**The strain along a shortest lattice vector under uniaxial stress needed for a given electron affinity of Sb2S3 (single layer)**

The aim is an electron affinity of 5.44 eV for Sb2S3 (single layer), within 0.03 eV, by changing the strain along a shortest lattice vector under uniaxial stress. Each setting was calculated with PBEsol, using VASP. Since the calculations can only be done at 0, +1.2, +2.4 and +4.8 %, the question really comes down to which of these settings gets closest.

I started at +4.8 %, which gives 5.50 eV.

Starting at an extreme setting has a useful consequence here: the value was too high, so every remaining candidate lies on the same side. The next run used +1.2 % and returned 5.24 eV.

Between +1.2 % and +4.8 % lies the target, and +2.4 % lies between them as well. At +2.4 % the value is 5.33 eV.

Neither +2.4 % nor +4.8 % gives a value within the tolerance, although the target of 5.44 eV lies between their results and they are adjacent settings. The closest is +4.8 %, with 5.50 eV. A linear estimate places the target at about +4.0 %.